We look for a net spin moment per atom of 1.35 μB, within 0.04 μB, among 11 crystals that contain iron. Each candidate is calculated in turn with LDA in FLEUR MaX-R8.1. Structural relaxation was done first, with rev-vdW-DF2, and the calculations here were run on the resulting structures.

Earlier calculations give the following values of density of states near the Fermi level for the candidates.

```
candidate         DOS within 0.2 eV of the Fermi level (states/eV per atom)
FeSe (NiAs type)                                                       1.16
FeTe (rock salt)                                                       2.34
FeI2 (P-3m1)                                                           1.30
MnFeSe2 (P-4m2)                                                        1.00
FeTe (NiAs type)                                                       0.94
FeBi2Se4 (R-3m)                                                        0.73
FeTe (P4/nmm)                                                          0.86
FeNiSe2 (P-4m2)                                                        0.97
FeCl2 (R-3m)                                                           0.84
TaFeTe4 (P2/m)                                                         0.57
FeSe (rock salt)                                                       1.94
```

Earlier results for crystals that contain iron show that those with a higher density of states near the Fermi level mostly have a larger net spin moment per atom. This guides the choice of the next candidate.

We start with FeBi2Se4. Its net spin moment per atom comes out as 0.57 μB.

The value falls short, so the next choice is FeSe (rock salt), with a higher density of states near the Fermi level of 1.94 states/eV per atom. It comes out at 1.40 μB.

Above the target. Next is FeI2, with a density of states near the Fermi level of 1.30 states/eV per atom, which is lower. The calculation gives 1.33 μB.

That matches the target 1.35 μB within the tolerance, and the search ends after three runs.